For CsNaPb2Br6 (P4/mmm), what pressure gives a mean nearest-neighbour distance of 3.032 Å within 0.006 Å? Calculations with PBEsol+D3(BJ), done in VASP 6.6.1, will tell us. Keep in mind that the search is limited to the settings 0, 1, 2 and 3 GPa, because runs can only be carried out at these.

Our first calculation is at 0 GPa. The result is 3.117 Å. The result so far is too high. Since pressure usually brings the atoms closer together, the next setting should lie on the side that corrects this, so we ran 1 GPa, which gave 3.067 Å. Assuming the result changes linearly through the last two runs, the target lies at about 1.7 GPa. Using the nearest possible setting, 2 GPa, we obtain 3.030 Å. The value is within the tolerance, which completes the search after three runs.